**The minimum direct gap of Nb2O5 (C2/m) as a function of strain along [001] under uniaxial stress: locating a target value**

Aim of this experiment: find the strain along [001] under uniaxial stress that brings the minimum direct gap of Nb2O5 (C2/m) to 3.314 eV (tolerance 0.008 eV). Method: r2SCAN, as implemented in the unnamed code. No settings other than -3, -2, -1 and 0 % can be used for a run.

We begin with -3 %, which yields 3.187 eV. Because the opening run was made at an extreme setting and already gave a value that is too low, the search can only move in one direction. We continue with -2 %, which yields 3.261 eV. The last two runs, joined by a straight line, point to roughly -1.3 %. At -1 %, the nearest setting available, the result is 3.309 eV. With 3.309 eV at -1 %, the target of 3.314 eV is reached. In total, three runs were needed.